## Density of Si2GeSnC2 (Imm2) as a function of biaxial strain in the (010) plane

Task: find the biaxial strain in the (010) plane that brings the density of Si2GeSnC2 (Imm2) to 4.866 g/cm³ (tolerance 0.010 g/cm³). Method: PET-OMat-S, program: UPET. Only the following settings are available for calculation: -0.75, 0, +0.75 and +1.5 %.

At +0.75 %, the first run yields 4.836 g/cm³. The current result is too low. It is known that stretching a crystal usually lowers its density. The search therefore moves to -0.75 %, which yields 4.934 g/cm³. Fitting a straight line to the last two runs gives roughly +0.29 %. The closest setting is 0 %, where the value is 4.884 g/cm³. Between 0 % and +0.75 % there is no further setting, and the target 4.866 g/cm³ falls between their results. Neither is within the tolerance. The best available setting is 0 %, which gives 4.884 g/cm³. Interpolating linearly gives an estimate of about +0.28 %.